**Finding the thickness of a film with (100) faces at which Li3AgBrCl3 (I4mm) has the desired electron affinity**

Calculations with PBEsol, run in SIESTA 5.4.2, are used to find the thickness of a film with (100) faces that gives Li3AgBrCl3 (I4mm) an electron affinity of 3.068 eV within 0.005 eV. Structural relaxation had been carried out earlier with PBE, not with the method of these calculations. The available settings are limited to 5.2, 7.8, 10.3 and 12.9 Å, and no runs can be made at other values.

The search begins at 10.3 Å, with a result of 3.113 eV. Since the result lies above the target and the direction is not yet known, a second run is made at 5.2 Å, giving 3.011 eV. The target lies between the results at 5.2 Å and 10.3 Å, so the next run is at 7.8 Å, between the two. It gives 3.070 eV. This value meets the tolerance, and no further runs are needed.